The search described below seeks the share of Mo replaced by Ti at which Mo (bcc) has a density of states near the Fermi level of 1.82 states/eV per atom, within 0.08 states/eV per atom, with every run done with WC in FLEUR MaX-R8.1. Before these calculations, all structures were relaxed with r2SCAN. Runs are available at 0, 25, 50, 75 and 100 % and at no other settings, which means the setting in question can only be one of these.

The search begins at 50 %, where the result is 1.53 states/eV per atom. As the result is too low and the direction of change is not yet known, the next run is placed at 0 %, which yields 0.65 states/eV per atom. A linear estimate from the last two results places the target near 66 %. The closest setting available is 75 %, where the value is 1.78 states/eV per atom. This lies within the tolerance, so the search ends here after three runs.